Among 13 films that contain aluminium, we search for one with an ionisation energy of 7.381 eV, within 0.100 eV. Candidates are calculated one at a time with r2SCAN in VASP 6.6.1. The crystal structures were relaxed beforehand with LDA.

Earlier calculations give the band gap of each candidate, listed below.

```
candidate,crystal structure,film,band gap (eV)
YScAlN3(11-20),P3m1,9.5 Å,1.29
AlGa2Sb3(11-20),P3m1,4.3 Å,1.38
InAlN2(110),I-42d,9.9 Å,1.47
NaAlSi(100),P4/nmm,8.1 Å,0.20
AlSb(110),zinc blende,10.8 Å,0.71
AlGaO3(11-20),R3c,9.7 Å,2.99
Sc2AlIn3N6(010),C2/m,14.3 Å,0.82
GaAl3As4(010),Cm,6.0 Å,1.21
GaAlAs2(010),Cm,4.0 Å,2.20
Al2AsP(11-20),P3m1,9.8 Å,2.04
AlGa4As3P2(11-20),R3m,7.8 Å,1.31
AlGa4As5(010),Cm,4.0 Å,1.89
AlInAsP(11-20),R3m,10.1 Å,1.13
```

In films that contain aluminium, earlier results link a larger band gap mostly to a higher ionisation energy. This trend guides which candidate comes next. First, YScAlN3(11-20) is calculated: 3.194 eV. Too low, so we move to a larger band gap: AlGaO3(11-20), with 2.99 eV, gives 7.350 eV. The result meets the target of 7.381 eV within tolerance, and the search ends with this crystal after two runs.